Among 9 crystals that contain phosphorus, a Debye temperature of 610.2 K, within 10.0 K, is sought. Each candidate is calculated in turn with r2SCAN in VASP. The volume per atom of each candidate, known from earlier calculations, is listed below.

\begin{tabular}{lr}
\hline
candidate & volume per atom (Å³) \\
\hline
ZrPN3 (Amm2) & 14.52 \\
Al4SbAsP2 (P-42m) & 23.14 \\
Al2CuPSe2 (I-4m2) & 21.20 \\
CuPbPF (P4/mmm) & 18.85 \\
Mo3P2C (R32) & 13.11 \\
BaSbPO2 (P4/mmm) & 18.29 \\
GaB2PN2 (P3m1) & 9.77 \\
TiPN3 (Amm2) & 12.72 \\
InP (zinc blende) & 25.74 \\
\hline
\end{tabular}

Among crystals that contain phosphorus, those with a larger volume per atom have mostly had a lower Debye temperature in earlier results, and the search uses this.

The first candidate is BaSbPO2, with a Debye temperature of 397.2 K.

The result lies below the target, so TiPN3 is tried next, as its volume per atom is smaller (12.72 Å³). It gives 642.1 K.

The last two results, joined by a straight line, suggest a volume per atom of about 13.45 Å³. The nearest candidate still available is Mo3P2C at 13.11 Å³. It gives 610.4 K.

This is within the tolerance, and the search stops at this crystal after three runs.